The question is which of 14 crystals that contain tin has a band gap of 3.76 eV, to within 0.20 eV. The band gap is calculated for one candidate at a time with Quantum ESPRESSO at the PBE level. Structural relaxation had been carried out in advance with PBEsol. For each candidate, the mean atomic mass is available beforehand, as shown below.

```
candidate           structure  mean atomic mass (u)
SiGeSnN4                   Pm                  39.4
HfSnSe4                  Cmmm                 102.2
Ge3Sn2Se2S3                Cm                  70.9
Si5SnC6                  P3m1                  27.6
Sr2HfSnO6              P4/mcc                  56.8
Sr2HfSnO6                C2/m                  56.8
KLuSn2O6               P4/mmm                  54.7
ZrSnO3       cubic perovskite                  51.6
In6Au2Sn                P-3m1                 133.5
Si4GeSnO12                 C2                  27.5
SnPN3                    Amm2                  38.3
Sc3Cd2AgSn3              Amm2                  91.5
Ba2SrSn3O9             P4/mmm                  57.5
SrLaSn8                  Amm2                 117.6
```

The choice is guided by earlier results for crystals that contain tin, in which the band gap is mostly smaller where the mean atomic mass is higher.

The first candidate is KLuSn2O6, whose band gap comes out at 1.49 eV. To raise the result, a candidate with a lower mean atomic mass is needed, and Si4GeSnO12 (27.5 u) is calculated next, giving 3.78 eV. This crystal therefore meets the requirement, and the search is complete.